Choosing among crystals of space group Fm-3m to match a set maximum zone-centre phonon frequency without LO shift

The question here is which of 10 crystals of space group Fm-3m has a maximum zone-centre phonon frequency without LO shift of 522.59 cm⁻¹, to within 30.00 cm⁻¹. We calculate the maximum zone-centre phonon frequency without LO shift for one candidate at a time with SevenNet-0 in SevenNet 0.13.0.

Earlier calculations give the following bulk moduli for the candidates.

| candidate | bulk modulus (GPa) |
|---|---|
| Ba2NbAlO6 | 153.3 |
| BaSrHf2O6 | 165.3 |
| Ca2TiMnO6 | 148.2 |
| LaYTi2Se6 | 47.8 |
| HfTiIr6 | 280.4 |
| Ba2LaPO6 | 141.3 |
| Ca6SnO8 | 97.0 |
| Cs2LiLaI6 | 12.9 |
| Ba2TaAlO6 | 155.3 |
| CaNb2O6 | 187.4 |

In earlier work on crystals of space group Fm-3m, the maximum zone-centre phonon frequency without LO shift has generally been higher where the bulk modulus is higher, so we pick candidates with that in mind.

The first candidate is Ba2TaAlO6, and its maximum zone-centre phonon frequency without LO shift comes out as 739.43 cm⁻¹.

Too high, then, so we look for a lower bulk modulus and pick Ca6SnO8 (97.0 GPa). The result is 502.16 cm⁻¹.

This crystal is the one sought, which ends the search after two runs.